Which of 12 crystals of four elements has an effective electron mass of 0.496 mₑ, within 0.050 mₑ? The effective electron mass is calculated with SCAN in VASP, one candidate at a time. Before these calculations, the structures had been relaxed with another method, PBE. Earlier calculations give the band gap of each candidate, listed in the table below.

| candidate | structure | band gap (eV) |
|---|---|---|
| Mg2HfTiO6 | Pmm2 | 3.2 |
| LuYAl2O6 | R32 | 5.9 |
| Li2TaSbO6 | R3 | 3.4 |
| LaHf2AgO6 | P4/mmm | 2.0 |
| Zr4SN4O | Cm | 2.4 |
| NaZr2HO5 | Cm | 3.2 |
| Cs2Pb2Br3Cl3 | Amm2 | 2.3 |
| Li2ZnSnS4 | Pmn2_1 | 2.2 |
| BaCaSn2O6 | P4mm | 1.2 |
| BaZrAl2O6 | P4/mmm | 2.1 |
| Lu2TaNbO8 | P2 | 3.9 |
| Li2AlAgN2 | Pmn2_1 | 0.6 |

To pick the next candidate, we use a trend seen in earlier results for crystals of four elements: a larger band gap mostly comes with a larger effective electron mass. Starting with BaCaSn2O6, the result is 0.192 mₑ. With the value below the target, LaHf2AgO6 is chosen for its larger band gap of 2.0 eV. It yields 0.469 mₑ. This crystal matches the target of 0.496 mₑ within the tolerance, so it is the one we were looking for.